The target is an entropy at 298 K of 48.40 J/(K·mol of atoms), with a tolerance of 0.60 J/(K·mol of atoms), and the candidates are 13 crystals that contain mercury. Their entropy at 298 K is calculated individually with PBEsol in VASP 6.6.1.

Known values of the mean atomic mass for the candidates are as follows.

| candidate | structure | mean atomic mass (u) |
|---|---|---|
| BaSr2Hg3 | P-3m1 | 152.4 |
| Y4CdHg3 | Im-3m | 133.7 |
| MgZnHgTe3 | P3m1 | 112.2 |
| ZnHgS2 | R3m | 82.5 |
| CdHgTeSe | Pmm2 | 129.9 |
| Y4Cd3Hg | Im-3m | 111.7 |
| ZnHgS2 | P3m1 | 82.5 |
| Cu2HgSiTe4 | I-42m | 108.3 |
| CdHgTeSe | R3m | 129.9 |
| LiHgP | half-Heusler | 79.5 |
| HgS | wurtzite | 116.3 |
| ZnCd2HgSe4 | P-4m2 | 100.8 |
| Ga2HgS4 | I-4 | 66.9 |

The selection relies on a trend found earlier for crystals that contain mercury: a higher mean atomic mass mostly accompanies a higher entropy at 298 K.

The search begins with MgZnHgTe3. Its entropy at 298 K is 44.73 J/(K·mol of atoms). The result falls short of the target. The next candidate is therefore CdHgTeSe (Pmm2), whose mean atomic mass is higher at 129.9 u. Its result is 48.74 J/(K·mol of atoms). With this result the search among the crystals is complete, after two runs.